At what thickness of a film with (010) faces does the electron affinity of Cd3HgSe2S2 (Cm) reach 4.53 eV, to within 0.03 eV? We answer this with calculations using PBE in Quantum ESPRESSO 7.5. Calculations can only be run at the following settings: 4.3, 6.5, 8.6 and 10.8 Å.

We start at 6.5 Å, which gives 4.26 eV. The value is too low. A second run, at 4.3 Å, is needed to see which direction helps, and it gives 3.93 eV. Moving this way made things worse, so the next run is at 10.8 Å, on the opposite side. It gives 4.53 eV. The target of 4.53 eV is met within the tolerance, and the search ends here.